Maximum zone-centre phonon frequency without LO shift among crystals that contain antimony

Task: pick out, from 12 crystals that contain antimony, one with a maximum zone-centre phonon frequency without LO shift of 238 cm⁻¹ (within 30 cm⁻¹). The maximum zone-centre phonon frequency without LO shift comes from PET-OMAD-S runs in UPET, one crystal per run. The table shows the mean nearest-neighbour distance for every candidate, taken from earlier calculations.

| candidate | mean nearest-neighbour distance (Å) |
|---|---|
| AlGa3InSb5 (R3m) | 2.67 |
| Zn3SbN (Pm-3m) | 2.28 |
| YOs4Sb12 (Im-3) | 2.67 |
| Nb2BiSbO10 (Pm) | 1.95 |
| TaAl2SbO8 (P2) | 1.90 |
| AlIn2SbAs2 (Cm) | 2.56 |
| SrGeSb (R3) | 2.84 |
| Al6SbAs4P (R3) | 2.44 |
| AlIn4Sb4As (R-3m) | 2.90 |
| WSb2O6 (Aea2) | 1.94 |
| Sn2SbI (P-6m2) | 3.14 |
| GaAlSb2 (C2/m) | 2.80 |

For crystals that contain antimony, earlier results link mean nearest-neighbour distance and maximum zone-centre phonon frequency without LO shift. Where the mean nearest-neighbour distance is larger, the maximum zone-centre phonon frequency without LO shift is mostly lower. That steers the search.

Zn3SbN comes first. Its maximum zone-centre phonon frequency without LO shift is 345 cm⁻¹. This is above the target. Next comes Al6SbAs4P, whose mean nearest-neighbour distance is larger: 2.44 Å. It gives 404 cm⁻¹. Al6SbAs4P does not follow the rule of thumb. Its result is further from the target. Other things besides the mean nearest-neighbour distance matter, so we press on. A larger mean nearest-neighbour distance should bring the value down. So we try AlGa3InSb5, at 2.67 Å. The result is 316 cm⁻¹. A straight line through the last two results puts the target at a mean nearest-neighbour distance of about 2.87 Å. Of the candidates left, AlIn4Sb4As comes nearest, at 2.90 Å, and it gave 178 cm⁻¹. Drawing a straight line through the last two results suggests a mean nearest-neighbour distance of about 2.80 Å. Next is GaAlSb2, which comes nearest with 2.80 Å. It returns 259 cm⁻¹. That is the crystal we wanted. It took five runs.